Finding the biaxial strain in the (111) plane that gives PbSe (rock salt) the volume per atom we want

The question was at which biaxial strain in the (111) plane the volume per atom of PbSe (rock salt) reaches 28.922 Å³, within 0.020 Å³. I answered it with SCAN calculations in VASP. Keep in mind that the calculations can only be done at -1.5, -1, -0.5 and 0 %.

First I tried -1 % and got 28.782 Å³. With the current value too low, and given that stretching a crystal usually gives it more volume, the sensible next step was -0.5 %. It produced 28.923 Å³. This lands close enough to the target of 28.922 Å³, and the search ended after two runs. An interpolation between the runs places exactly 28.922 Å³ at about -0.504 %.